### Which of the films with (11-20) faces has the ionisation energy we want

Which of these 13 films with (11-20) faces has an ionisation energy of 6.1 eV, within 0.1 eV? We find out by calculating ionisation energy for one candidate after another with RPBE in SIESTA. The structures themselves were relaxed beforehand with PBE.

From earlier calculations we already know the band gap for every candidate. The table lists them.

```
candidate           crystal structure             film  band gap (eV)
Ga2AsP(11-20)                     R3m            6.0 Å           0.46
Mg2ZnCdS4(11-20)                 P3m1            8.1 Å           2.88
ZnSiN2(11-20)                    P3m1            4.6 Å           1.19
Cd2HgSeS2(11-20)                 P3m1            8.5 Å           1.51
Mg2Zn2HgTe5(11-20)                R3m            6.8 Å           1.88
La2ZnP2Te(11-20)                P-6m2            6.9 Å           0.78
ZnS(11-20)                     P6_3mc            5.8 Å           3.14
Ba3SbN(11-20)                P6_3/mmc           11.4 Å           0.69
Si3Ge2Sn(11-20)                  P3m1  6.1 Å, H-capped           1.61
Cd5Se4S(11-20)                    R3m            6.5 Å           1.78
AlB2P3(11-20)                    P3m1            6.8 Å           0.76
SiGe(11-20)                      P3m1  6.0 Å, H-capped           1.67
MgZn4Te5(11-20)                   R3m            4.4 Å           2.84
```

Looking at earlier results for films with (11-20) faces, we see that a larger band gap usually comes with a higher ionisation energy. That tells us where to look.

The first candidate is Cd2HgSeS2(11-20), which gives 5.6 eV. Too low. Next is Mg2Zn2HgTe5(11-20), whose band gap is larger at 1.88 eV, and it gives 5.3 eV. So Mg2Zn2HgTe5(11-20) took us further from the target, even though band gap said otherwise. Band gap is only a rough guide, and the search continues. Since the result is below the target, we pick Mg2ZnCdS4(11-20) with its larger band gap of 2.88 eV. That gives 6.1 eV. So the search stops here: this crystal is the one, found after three runs.